Which strain along [001] under uniaxial stress gives AlGaBi2 (P-4m2) a mean nearest-neighbour distance of 2.7607 Å? We accept any result within 0.0006 Å. To find out, we run PET-OMat-S+D3(BJ) calculations in UPET. Keep in mind that only a few settings are available. They are -2, -1, 0, +1 and +2 %.

Let us start with +2 %. The result is 2.7641 Å. The current value is too high. Here the physics helps, since stretching a crystal usually moves its atoms apart. The next setting is therefore 0 %. It gives 2.7579 Å. From the last two runs, a linear estimate gives about +0.9 %. The nearest available setting is +1 %. It yields 2.7609 Å. This result is within the tolerance. No more runs are needed.